Using SevenNet-l3i5 in SevenNet, I compute the transverse speed of sound of one candidate after another among 10 crystals of space group R32 until one is at 4.62 km/s to within 0.08 km/s.

The mean nearest-neighbour distance for every candidate is known from previous runs. Here they are:

```
candidate,mean nearest-neighbour distance (Å)
ScAl2GaO6,1.93
ScGaO3,2.01
ScAlO3,1.97
LiTa2AgO6,2.05
ScInO3,2.12
AlInS3,2.48
YAlO3,2.03
Sc3AlO6,2.00
Ta2NbN3,2.22
HgPbO3,2.24
```

From what I have seen before for crystals of space group R32, the transverse speed of sound tends to fall as the mean nearest-neighbour distance rises. I pick candidates on that basis.

Candidate 1 is Ta2NbN3. Result: 3.93 km/s. That is too low, so next is a crystal with a smaller mean nearest-neighbour distance: ScInO3, at 2.12 Å. It gives 3.43 km/s. The result for ScInO3 moved away from the target, against the rule of thumb, so the mean nearest-neighbour distance is not all that counts. To bring the value up I chose ScAl2GaO6, whose mean nearest-neighbour distance of 1.93 Å is smaller. Its result is 4.66 km/s. Good enough: this crystal meets the target, and it took three runs.